Which of 10 crystals that contain tellurium has a band gap of 2.393 eV, within 0.050 eV? We calculate the band gap one candidate at a time with r2SCAN0 in VASP 6.6.1. Geometries were relaxed with PBE before the runs reported here.

The table below lists the mean atomic mass of each candidate, which is already known.

```
candidate     structure  mean atomic mass (u)
Cd3TeSeS           P3m1                 95.98
GaTlTe2          I4/mcm                132.33
Cd8Te3Se4S         P3m1                101.88
Pb8Te3Se4S         P3m1                149.27
HgZnTe2             R3m                130.29
Bi2Sb2Te3Se3         Pm                128.12
CdHg3Te2Se2        Cmm2                140.92
Cs2TeSe2         Cmc2_1                110.27
Cu3TeS3Cl           R3m                 56.23
Mg2Zn2TeSe3        Fmm2                 67.99
```

For crystals that contain tellurium, earlier results mostly pair a higher mean atomic mass with a smaller band gap. Candidates are picked with this in mind. Starting from Cu3TeS3Cl, the calculated band gap is 2.605 eV. Too high. Moving to a higher mean atomic mass, we try Mg2Zn2TeSe3 (67.99 u) and get 3.499 eV. This run on Mg2Zn2TeSe3 went the wrong way, showing that mean atomic mass is not the only factor. We continue the search. With the result too high, we turn to Cs2TeSe2, which has a higher mean atomic mass (110.27 u). Result: 2.370 eV. This crystal is the one sought, so the search ends after three runs.